At which biaxial strain in the (111) plane would the density of ZrPtGe (half-Heusler) come to 10.490 g/cm³, within 0.020 g/cm³? We answered this with PBEsol runs in Quantum ESPRESSO 7.5. The available runs covered -2, -1, 0, +1 and +2 % and no other settings.

Starting at 0 %, we obtained 10.361 g/cm³. Because stretching a crystal usually lowers its density, and the value so far was too low, we moved to -2 %. It gave 10.605 g/cm³. Following a straight line through the previous two runs to about -1.1 %, we ran at the nearest setting, -1 %, and obtained 10.483 g/cm³. That result lay close enough to the target of 10.490 g/cm³, so no further runs were made.